Finding the share of Ti replaced by Ta that gives Ti4Si3Ge (P2/m) a chosen lattice parameter a

What share of Ti replaced by Ta brings the lattice parameter a of Ti4Si3Ge (P2/m) to 4.4252 Å? We accept anything within 0.0070 Å and find it with PBEsol calculations in VASP. The list of possible settings is short: 0, 6.25, 12.5 and 25 %. Nothing outside that list can be run.

A first run at 6.25 % gives 4.3017 Å.

The value is below the target, and one point doesn't show us the direction. A second run at 0 % gives 4.2843 Å.

That made things worse, which tells us to go the other way. At 12.5 % we get 4.3308 Å.

We keep going in the same direction, to 25 %, since the last step didn't reach the target. The result is 4.4209 Å.

That is within the tolerance of the target, so the search ends here.